The aim is to determine the pressure for which Cu2SbBr (P3m1) attains a lattice parameter c of 19.905 Å, within a tolerance of 0.010 Å. The calculations are carried out in SIESTA 5.4.2 with LDA. Calculations are available only at the following settings: 0, 0.5, 1 and 2 GPa.

A first calculation at 2 GPa returns 19.736 Å. So far the result is too low. It is known that pressure usually shortens the lattice parameters. The search therefore moves to 0.5 GPa, which yields 19.900 Å. This lies within the tolerance around the target of 19.905 Å, and the search ends after two runs.